**Tuning the density of In4Se3S3 (R32) by biaxial strain in the (10-10) plane**

At which biaxial strain in the (10-10) plane does the density of In4Se3S3 (R32) come to 5.55 g/cm³, within 0.01 g/cm³? The question is addressed by calculations with PET-MAD-S 1.6, carried out in UPET. Calculations are available only at -3.6, -2.4, -1.2 and 0 %, so the question can be answered only for these settings.

At 0 %, the initial calculation yields 5.49 g/cm³. Given that stretching a crystal usually lowers its density, and that the present value is too low, the setting -1.2 % follows. Its result is 5.55 g/cm³. That value is acceptable, and the search is complete.